Target band gap among crystals that contain tellurium

We want to find, among 12 crystals that contain tellurium, one with a band gap of 0.462 eV, give or take 0.070 eV. Candidates are calculated one after another with r2SCAN in the unnamed code.

The table below gives the mean atomic mass of each candidate, which is already known.

| candidate | mean atomic mass (u) |
|---|---|
| MgZnTe2 (P3m1) | 86 |
| ZrTeO (P2_13) | 78 |
| Ca2ZnTe3 (P6_322) | 88 |
| BeCd4Te4Se (R3m) | 105 |
| Sr5TeSe4 (I4/m) | 88 |
| ZnTe (wurtzite) | 96 |
| NiTeSe (P3m1) | 88 |
| BeSnPb2Te4 (P2/m) | 132 |
| GaIn3Te4 (I-42m) | 116 |
| In2TeS4 (I4/m) | 69 |
| ZnHg2Te3 (I2_12_12_1) | 142 |
| BeCd2Te3 (Imm2) | 103 |

Previous results for crystals that contain tellurium point to a trend: a higher mean atomic mass mostly comes with a smaller band gap. The search follows this trend. A first calculation, for MgZnTe2, yields a band gap of 1.827 eV. This is above the target, so we move to a crystal with a higher mean atomic mass, namely GaIn3Te4 (116 u), which gives 0.163 eV. The last two results, taken on a straight line, reach the target at a mean atomic mass of approximately 111 u. The candidate closest to this value is BeCd4Te4Se (105 u), for which the result is 1.016 eV. Outcome: no match. The mean atomic mass being sought should lie between 105 u and 116 u, judging by the results and the rule behind the search, yet no untried candidate has a mean atomic mass in that interval. The best we managed was 0.163 eV, for GaIn3Te4.